Aim: find among 11 crystals that contain tungsten one whose formation energy is -0.9194 eV/atom, within 0.0200 eV/atom. Candidates are run one by one with r2SCAN+D3(BJ) in GPAW.

The mean nearest-neighbour distance of each candidate is known from earlier calculations:

| candidate | structure | mean nearest-neighbour distance (Å) |
|---|---|---|
| TaW2MoS8 | P3m1 | 2.42 |
| TiW2MoSe8 | Pmm2 | 2.53 |
| TiWSe2S2 | P-6m2 | 2.48 |
| WMoTe2Se2 | Pmn2_1 | 2.61 |
| ReWSe2S2 | P3m1 | 2.43 |
| TiWTe2Se2 | P-6m2 | 2.65 |
| W2Se3S | R3m | 2.47 |
| WMoSeS3 | Cm | 2.42 |
| WSeS | P3m1 | 2.45 |
| WS2 | R3m | 2.40 |
| WMoSe2S2 | P3m1 | 2.45 |

Earlier results for crystals that contain tungsten show that those with a larger mean nearest-neighbour distance mostly have a higher formation energy, which guides the choice here.

The calculation for TiWTe2Se2, the first candidate, gives -0.5793 eV/atom.

As the result is above the target, the next candidate should have a smaller mean nearest-neighbour distance. TiWSe2S2, at 2.48 Å, comes out at -1.0314 eV/atom.

On a straight line through the last two results, the target would lie at a mean nearest-neighbour distance of roughly 2.52 Å. Among the remaining candidates TiW2MoSe8 comes closest, with 2.53 Å. It gives -0.7616 eV/atom.

No match found over three runs. The search rule, taken with the results to date, points to a mean nearest-neighbour distance between 2.48 Å and 2.53 Å for the crystal we are after. None of the candidates not yet tried lies in that interval. The closest was TiWSe2S2, at -1.0314 eV/atom.